Search among crystals that contain carbon for a crystal with a given volume per atom

Which of 11 crystals that contain carbon has a volume per atom of 9.97 Å³ within 0.30 Å³? The volume per atom is calculated with SG4 in VASP 6.6.1, one candidate at a time.

The mean atomic mass of each candidate is already known:

| candidate | mean atomic mass (u) |
|---|---|
| MgBeC (half-Heusler) | 15.11 |
| V2GeC (P6_3/mmc) | 46.63 |
| ScIn3C3 (P6_3/mmc) | 60.78 |
| Be2C (antifluorite) | 10.01 |
| MgBe7C4 (P-43m) | 11.29 |
| V2GeC (R3m) | 46.63 |
| Mg2C (antifluorite) | 20.21 |
| Mg3BeC2 (Pn-3m) | 17.66 |
| Zr3C (R-3c) | 71.42 |
| LuIn3C3 (P6_3/mmc) | 79.35 |
| Ti4CN2 (I4/mmm) | 33.07 |

For crystals that contain carbon, earlier results indicate that the volume per atom is mostly larger where the mean atomic mass is higher. This guides the choice. We start with MgBe7C4, whose volume per atom comes out as 7.49 Å³. A higher mean atomic mass should raise the result, so Ti4CN2 (33.07 u) is calculated next, giving 10.77 Å³. A straight line through the last two points gives a mean atomic mass of about 27.76 u. We take Mg2C, whose mean atomic mass of 20.21 u is nearest among those left, and obtain 13.26 Å³. Contrary to the rule of thumb, the result moved away from the target with Mg2C. Factors other than the mean atomic mass play a role, and we go on. Being too high, the result calls for a lower mean atomic mass. MgBeC, with 15.11 u, gives 9.87 Å³. The search therefore ends here, with this crystal as the one sought.